### Biaxial strain in the (001) plane required for a given density of Al8Ni5Cu2Ir (Cmmm)

The biaxial strain in the (001) plane is sought at which Al8Ni5Cu2Ir (Cmmm) has a density of 6.92 g/cm³, with a tolerance of 0.01 g/cm³. Calculations with PBEsol in VASP 6.6.1 decide the question. Runs can be performed at -1, 0, +1 and +2 %, and at no other setting.

At 0 % the calculation yields 7.01 g/cm³.

It is known that stretching a crystal usually lowers its density. With the present value too high, the next run uses +1 % and gives 6.92 g/cm³. With this result the target of 6.92 g/cm³ is reached within the tolerance, and the search stops.